## Biaxial strain in the (0001) plane as a means of setting the in-plane stress of Co3CuAg2 (P3m1)

We determine the biaxial strain in the (0001) plane at which the in-plane stress of Co3CuAg2 (P3m1) reaches −2.678 GPa to within 0.500 GPa, using PBE calculations in VASP. Runs are available exclusively at -1.6, -0.8, +0.8 and +1.6 %, and no intermediate settings were examined.

At −1.6 %, the first run returns −5.277 GPa. The result to date is too low. It is established that more stretching needs more tensile stress, so the search continues with −0.8 %, for which a value of −2.467 GPa is obtained. As this matches −2.678 GPa within the tolerance, the procedure is complete after two runs. Interpolation indicates that exactly −2.678 GPa corresponds to roughly −0.860 %.